## Finding a crystal of the desired band gap among crystals of space group Cm

The search covered 10 crystals of space group Cm, and the aim was a band gap of 4.154 eV, within 0.200 eV. The band gap was obtained for each candidate in turn with HSEsol in VASP. Before these calculations, the structures had been relaxed with a different method, r2SCAN.

The values of the mean atomic mass, known in advance for each candidate, are collected below.

| candidate | mean atomic mass (u) |
|---|---|
| Al3GaInSb5 | 87.4 |
| Y3Sc2Al3N8 | 34.4 |
| Ga6AsP5 | 54.0 |
| AlGaIn2O6 | 42.2 |
| Ge2Sb2Te5 | 114.1 |
| ZrHfTi2O8 | 41.1 |
| ScAl2InO6 | 31.0 |
| In3SbAs2 | 102.7 |
| Al6AsP5 | 32.6 |
| MnH4BrClO2 | 22.9 |

Previous results had indicated that, among crystals of space group Cm, a higher mean atomic mass usually meant a smaller band gap, and candidates were chosen with this in view.

The first candidate was Al6AsP5, whose band gap came out at 2.091 eV. The value lay below the target. The next candidate therefore had a lower mean atomic mass: MnH4BrClO2, with 22.9 u, which gave 4.550 eV. A straight line through the two most recent results met the target at a mean atomic mass of about 24.5 u. Since ScAl2InO6 came nearest with 31.0 u, it was taken next and gave 4.272 eV. With this, the crystal in question had been found, and the search concluded.